### Screening crystals that contain scandium for a target formation energy

The aim of this search is to find which of 13 crystals that contain scandium has a formation energy of -3.073 eV/atom, within 0.090 eV/atom. The formation energy is calculated for one candidate at a time with r2SCAN in VASP.

The table below records the mean nearest-neighbour distance of the candidates, taken from earlier calculations.

```
candidate          mean nearest-neighbour distance (Å)
ScIn2N3 (P3m1)                                    2.13
Sc3Al2N5 (C2/m)                                   2.08
ScMn3S4 (Pm-3m)                                   2.60
Sc2Sn2O7 (Fd-3m)                                  2.08
Sc3AlIn2N6 (P2/m)                                 2.21
MgSc2Se4 (spinel)                                 2.61
ScAuTe2 (R-3m)                                    2.66
YSc4Al4GaN10 (C2)                                 2.10
Sc3AlCd2O8 (R-3m)                                 2.04
Sc4GaIn3N8 (Pm)                                   2.23
ScAl2Ag3O6 (C2/m)                                 1.98
ScAl2GaS6 (R3)                                    2.40
ScTaO4 (I4_1md)                                   1.98
```

Earlier results for crystals that contain scandium show that those with a larger mean nearest-neighbour distance mostly have a higher formation energy, and this guides the choice of candidates. The first candidate is ScAuTe2, whose formation energy comes out as -0.844 eV/atom. The last result is too high, so a crystal with a smaller mean nearest-neighbour distance was taken next: Sc3AlCd2O8, with a mean nearest-neighbour distance of 2.04 Å. It gave -3.014 eV/atom. As this agrees with the target of -3.073 eV/atom, the crystal in question is the one sought, found after two runs.